Locating the pressure that yields a desired minimum direct gap for GaSb (zinc blende)

Using VASP with r2SCAN+D4, we search for the pressure that brings the minimum direct gap of GaSb (zinc blende) to 0.97 eV within 0.02 eV. The accessible settings are restricted to 0, 1, 2, 3 and 4 GPa.

The first run, at 0 GPa, gives 0.48 eV.
The opening run at the edge of the range produced a value that is too low. With one side excluded, the search continues at 1 GPa, which yields 0.62 eV.
The step was too small, though correctly directed. The next run, at 2 GPa, gives 0.74 eV.
The last two results, joined by a straight line, meet the target at roughly 3.9 GPa. At 4 GPa, the nearest setting, the calculation yields 0.97 eV.
With 0.97 eV at 4 GPa, the target is reached. In total, four runs were needed.